**NaF (rock salt): setting the minimum direct gap by biaxial strain in the (111) plane**

Using ABINIT with PBEsol, we look for the biaxial strain in the (111) plane at which the minimum direct gap of NaF (rock salt) comes to 6.080 eV, to within 0.009 eV. At settings other than -0.75, 0, +0.75 and +1.5 %, no runs can be done.

The search begins at 0 %, with a result of 6.221 eV. With the value above target and no direction yet known, a run at −0.75 % follows and yields 6.259 eV. On the other side, at +0.75 %, the value is 6.147 eV, after the last step went the wrong way. Following a straight line through the last two runs leads to about +1.65 %. At +1.5 %, nearest to that, the result is 6.075 eV. The target of 6.080 eV is met within the tolerance, and the search is complete after four runs.